The aim is to find, among 9 films with (010) faces that contain oxygen, a crystal whose electron affinity is 1.579 eV within 0.100 eV. Each candidate is calculated in turn with PBEsol in CP2K. The structures used here had earlier been relaxed with r2SCAN.

The following values of band gap for the candidates come from earlier calculations.

| candidate | crystal structure | film | band gap (eV) |
|---|---|---|---|
| TaVO5(010) | P2_1/m | 9.3 Å | 1.084 |
| ScTaO4(010) | P-1 | 15.3 Å | 2.749 |
| KClO3(010) | P2_1/m | 11.2 Å | 5.115 |
| LiBO2(010) | P2_1/c | 10.9 Å | 5.334 |
| Nb2O5(010) | Pmmn | 19.3 Å | 1.162 |
| TaNbO5(010) | P2_1/m | 9.6 Å | 1.940 |
| MgHf2O5(010) | Cmcm | 10.3 Å | 3.492 |
| LiHC2O2(010) | P-1 | 4.7 Å | 2.821 |
| Li5AlO4(010) | Pmmn | 12.8 Å | 3.315 |

For films with (010) faces that contain oxygen, earlier results show that the electron affinity is mostly smaller when the band gap is larger, so the next candidate is chosen with that in mind. The first calculation, for MgHf2O5(010), gives 3.570 eV. That is too high, so a crystal with a larger band gap comes next: LiBO2(010), with 5.334 eV. It gives 1.129 eV. Linear estimate from the last two results: a band gap of about 4.994 eV. The closest remaining candidate is KClO3(010), at 5.115 eV, giving 1.578 eV. This crystal is the one that was looked for, so the search ends here.